Matching a target transverse speed of sound across crystals that contain aluminium

Among 15 crystals that contain aluminium, we look for one with a transverse speed of sound of 2.318 km/s within 0.100 km/s. SevenNet-0 calculations in SevenNet handle one candidate after the other. Each candidate already has a mean nearest-neighbour distance from earlier calculations. The table collects these values.

```
candidate             mean nearest-neighbour distance (Å)
AlInBiAs (Pm)                                        2.62
AlIn3Bi2P2 (P1)                                      2.61
AlNi12Si2Ge (I4/mmm)                                 2.46
Sc6Al3Ga2BN12 (P31m)                                 1.91
Al2In3As4P (Imm2)                                    2.52
La2AlGaO6 (C2/m)                                     2.03
Sc3Al2InN6 (Cm)                                      2.14
AlGaInP3 (Cm)                                        2.41
AlInGeSnO6 (R3)                                      1.99
ScAl2N3 (I-4m2)                                      1.95
Al5NiCu4 (C2/m)                                      2.44
LaTiAl2O6 (P-3m1)                                    1.94
Sc2Al2GaP5 (Imm2)                                    2.41
AlInS3 (P6_3/mmc)                                    2.44
ZrAl2PbO6 (P4/mmm)                                   2.00
```

This trend holds for crystals that contain aluminium in earlier results: as the mean nearest-neighbour distance gets larger, the transverse speed of sound mostly gets lower. It guides which candidate comes next. The first candidate is AlNi12Si2Ge, with a transverse speed of sound of 2.543 km/s. Since the value is too high, we move to a larger mean nearest-neighbour distance and calculate Al2In3As4P (2.52 Å), which yields 2.252 km/s. This crystal reaches the target of 2.318 km/s within the tolerance, and the search stops.